### Which of the crystals of space group Pm that contain nitrogen has the wanted band gap

There are 11 crystals of space group Pm that contain nitrogen to choose from. The target is a band gap of 1.1 eV, with a tolerance of 0.1 eV. The candidates are calculated one after another with PBE in CP2K. We begin with known values. The following table gives the mean nearest-neighbour distance of each candidate from earlier calculations.

| candidate | mean nearest-neighbour distance (Å) |
|---|---|
| Hf5GeN8 | 2.00 |
| YSc4In3N8 | 2.28 |
| GeSn2N4 | 1.96 |
| NbMoCN | 2.19 |
| ZrZnAl2N4 | 1.94 |
| ZnAl2GeN4 | 1.89 |
| ScAl3N4 | 1.92 |
| Ta2Nb4C3N3 | 2.23 |
| Y2AlGaN4 | 2.02 |
| ScGa3In4N8 | 2.05 |
| AlIn2BN4 | 1.80 |

We use a trend to guide the search. For crystals of space group Pm that contain nitrogen, earlier results link a larger mean nearest-neighbour distance to a smaller band gap in most cases.

For the first run, I chose ScAl3N4. Its calculated band gap is 3.5 eV.

Since the value is too high, the search moves to a larger mean nearest-neighbour distance. The next candidate is YSc4In3N8, with 2.28 Å. It gives 1.2 eV.

The result lies within the tolerance. This crystal is the answer, found after two runs.